We look among 10 crystals of space group R3m that contain arsenic for one with an elastic constant C12 of 29 GPa, within 1 GPa. The elastic constant C12 is calculated with PET-OMat-S in UPET, one candidate after another.

Earlier calculations provide the volume per atom of every candidate. These values are collected in the following table.

```
candidate    volume per atom (Å³)
In8SbAs2P5                 28.396
Mg2AsI                     33.134
Al8SbAs2P5                 22.519
Lu3AsSe3                   24.074
Ga4SbAsP2                  23.771
Mn2NiAuAs2                 17.413
Ga8SbAs2P5                 22.630
Al2In2SbAs3                27.957
Al5Sb3As2                  27.483
Ga6InSb4As3                28.253
```

We know from earlier results that, within crystals of space group R3m that contain arsenic, a larger volume per atom usually comes with a lower elastic constant C12, and we let this guide the choice.

The search opens with Al2In2SbAs3, which gives 32 GPa.

Since the value is too high, we choose In8SbAs2P5, which has a larger volume per atom of 28.396 Å³. The calculation yields 33 GPa.

Here the rule of thumb fails, since In8SbAs2P5 lies further from the target than before. Other factors besides the volume per atom play a part, and the search continues. We are above the target, so a crystal with a larger volume per atom comes next. For Mg2AsI, with 33.134 Å³, the value is 28 GPa.

This is close enough to the target of 29 GPa, so this is the crystal we set out to find.